# Finding the right biaxial strain in the (10-10) plane for a chosen mean nearest-neighbour distance in BaTiSi3O9 (P-6c2)

We want the biaxial strain in the (10-10) plane at which BaTiSi3O9 (P-6c2) has a mean nearest-neighbour distance of 1.740 Å, to within 0.001 Å, and we find it with PBEsol calculations in GPAW 26.7.0. Only -1, -0.5, 0, +0.5 and +1 % are available as settings for the runs.

A first calculation at -0.5 % yields 1.733 Å. With the current value too low, we can use a simple physical fact. Stretching a crystal usually moves its atoms apart. Following this, the search moves to 0 % and obtains 1.736 Å. The linear estimate from the last two runs is about +0.67 %. The nearest setting to that is +0.5 %, and the run there gives 1.738 Å. A straight line through the last two runs reaches the target at about +1.00 %. The nearest available setting is +1 %, which gives 1.740 Å. This is close enough to the target of 1.740 Å, and the search stops.